The task is to find the pressure at which the c-axis lattice thermal conductivity at 300 K of LiCoO2 (R-3m) reaches 8.20 W/(m K), within 0.20 W/(m K). This is determined by calculations with PBEsol in VASP 6.6.1. Only the settings 0, 1.5, 3 and 6 GPa can be run.

The search starts at 0 GPa, with a result of 7.23 W/(m K).

The first run used a setting at one end of the range, and its result was too low. Only settings on one side of it remain, so 1.5 GPa is run next. It gives 8.08 W/(m K).

This is within the tolerance, and the search ends.